The question is which of 10 crystals that contain zinc has a band gap of 3.83 eV, within 0.10 eV. The band gap is calculated with LDA in VASP, one candidate at a time. For each candidate, the table gives the mean atomic mass, which is known in advance.

```
candidate     structure  mean atomic mass (u)
Zn2TeSe            P3m1                 84.33
ZnHgS2              R3m                 82.52
MgSc2ZnAl2O8       Imm2                 25.83
Zn2Al3GaO8           Cm                 29.24
Zn2CdS3            P3m1                 56.56
ZnCu2O4        I4_1/amd                 36.64
Zn2SiGeN4          P2_1                 35.94
ZnCoO2             P3m1                 39.08
Mg3Zn2O5           C2/m                 28.37
Zn5CdO6              Cm                 44.61
```

For crystals that contain zinc, earlier calculations indicate that where the mean atomic mass is higher, the band gap is mostly smaller. This trend steers the search. The calculation for ZnCoO2, the first candidate, yields a band gap of 0.00 eV. To bring the result up, a crystal with a lower mean atomic mass is needed, and MgSc2ZnAl2O8, with a mean atomic mass of 25.83 u, gives 3.90 eV. With this the result falls inside the tolerance, which identifies the crystal that was looked for.